**Searching among crystals that contain zinc for a crystal with a chosen effective hole mass**

This search looks among 9 crystals that contain zinc for an effective hole mass of 1.5 mₑ within 0.1 mₑ. Each candidate is calculated in turn with LDA in CP2K 2026.2. Listed here is band gap for the candidates, as found in earlier calculations.

| candidate | band gap (eV) |
|---|---|
| MgZnGaAgS4 (I-4) | 1.62 |
| Zn5TeS4 (I-4m2) | 1.05 |
| Mg3ZnS4 (R-3m) | 1.48 |
| Zn2GePbP4 (I-4) | 0.55 |
| MgZn3O4 (P3m1) | 1.11 |
| Mg2Zn2CdSe5 (I-4m2) | 1.27 |
| ZnCd3Te2Se2 (Cm) | 0.40 |
| Zn4Te3Se (P-43m) | 1.07 |
| ZnCO3 (R-3c) | 3.67 |

Guiding the choice is a rule from earlier results for crystals that contain zinc: a larger band gap mostly comes with a larger effective hole mass. For the first candidate, ZnCd3Te2Se2, the effective hole mass comes out at 0.1 mₑ. The value lies below the target. A candidate with a larger band gap is needed. ZnCO3, at 3.67 eV, gives 1.6 mₑ. With this result the crystal that was looked for has been found.